Target: a formation energy of -0.6710 eV/atom, within 0.1000 eV/atom. Candidates: 11 crystals that contain tantalum. I calculate them one by one with r2SCAN, in the unnamed code. The volume per atom of every candidate is already known from earlier calculations. I list them here.

| candidate | structure | volume per atom (Å³) |
|---|---|---|
| Ta2Mo2CN | I-4m2 | 12.759 |
| TaSi2 | P6_222 | 14.406 |
| Ta2NbMoC3 | Pm | 12.089 |
| TiTaN | P3m1 | 12.783 |
| LaScTa2S8 | Cm | 24.240 |
| NaTaO3 | cubic perovskite | 12.273 |
| Sr2TaGaO6 | I4/m | 12.258 |
| Zr2Hf2TaNbN6 | Amm2 | 11.477 |
| TaNbMo | P3m1 | 17.134 |
| ScTaVAlO8 | I-4 | 10.163 |
| Ta3Mo5 | Im-3m | 16.382 |

I rely on a trend seen in earlier results for crystals that contain tantalum: a larger volume per atom usually means a higher formation energy.

Ta2Mo2CN comes first. It gives -0.4929 eV/atom. Too high. Moving to a smaller volume per atom, the next choice is Ta2NbMoC3 (12.089 Å³), which yields -0.5088 eV/atom. The result is above the target, so the next pick has a smaller volume per atom. That is Zr2Hf2TaNbN6, with 11.477 Å³, and it gives -1.6384 eV/atom. I found no match. From the results so far and the rule behind the search, the crystal I want should have a volume per atom between 11.477 Å³ and 12.089 Å³, but none of the untried candidates falls in that range. The closest was Ta2NbMoC3, at -0.5088 eV/atom.